Here I try to find, out of 9 crystals that contain gallium, one whose minimum direct gap is 0.64 eV within 0.07 eV. Each candidate is calculated separately with RPBE in GPAW 26.7.0. I used structures that had been relaxed beforehand with PBEsol.

For all candidates, the mean atomic mass is known in advance:

```
candidate,structure,mean atomic mass (u)
Al5Ga2InSb2As6,Pm,67.6
Ga2O3,R-3c,37.5
Sr2GaSbO6,Fm-3m,46.3
Al3Ga5As4P4,Cm,53.3
ScGaP2,P3m1,44.2
ScGaSb2,P3m1,89.5
Al2Ga4SbP5,Cm,50.8
ScGaN2,P3m1,35.7
ScGaAs2,P3m1,66.1
```

In earlier results for crystals that contain gallium, the minimum direct gap mostly falls as the mean atomic mass rises, so a higher mean atomic mass points to a smaller minimum direct gap. I picked candidates on that basis. ScGaN2 comes first, and its minimum direct gap is 2.57 eV. Since the value is above the target, I choose Al5Ga2InSb2As6, whose mean atomic mass is higher at 67.6 u. Its result is 0.74 eV. Too high, so next comes ScGaSb2 with a higher mean atomic mass of 89.5 u, giving 0.62 eV. So this crystal is the one I was looking for, found after three runs.